The aim of this part was to find the thickness of a film with (010) faces at which the minimum direct gap of Zn3HgS4 (Cm) reached 1.817 eV, within 0.040 eV. To answer this, calculations were run with PBEsol in VASP 6.6.1. Because runs were possible at 3.9, 5.8, 7.7 and 9.6 Å only, the search was restricted to this set of settings.

The search began at 7.7 Å, with a result of 1.981 eV. The value was above the target. Since one run could not show the direction, a second run was made at 5.8 Å, which gave 2.140 eV. The change moved away from the target, so I went to the other side, to 9.6 Å. It gave 1.803 eV. Since this lay within the tolerance, no further runs were needed, and three runs had been made in total.

The runs were recorded in the table below in the same order as they were made.

| thickness (Å) | minimum direct gap (eV) |
|---|---|
| 7.7 | 1.981 |
| 5.8 | 2.140 |
| 9.6 | 1.803 |